Which of 9 crystals of three elements has an effective electron mass of 0.35 mₑ, within 0.01 mₑ? We calculate the effective electron mass one candidate at a time with PBE in VASP. The following table collects the band gap of the candidates from earlier calculations.

```
candidate	band gap (eV)
BaCdF4 (P4/mmm)	3.803
Si14GeSn (P-42m)	0.331
Zn4SeS3 (Cm)	1.649
ZrTiO4 (Pmmn)	2.257
Mg2GeO4 (P-3m1)	3.334
K5NaTe3 (P-62m)	1.116
KLuS2 (R-3m)	2.348
YAlN2 (I4_1/amd)	1.157
Al2SbAs (Pca2_1)	1.207
```

For crystals of three elements, earlier results show that the effective electron mass mostly rises with the band gap, with a larger band gap giving a larger effective electron mass. This steers the search.

For ZrTiO4, the first candidate, we get 0.97 mₑ. The last value lies above the target, so the next candidate needs a smaller band gap. We choose Si14GeSn (0.331 eV), which gives 0.27 mₑ. We are below the target and move to a larger band gap: YAlN2, at 1.157 eV, yields 0.35 mₑ. This crystal meets the criterion, and the search closes.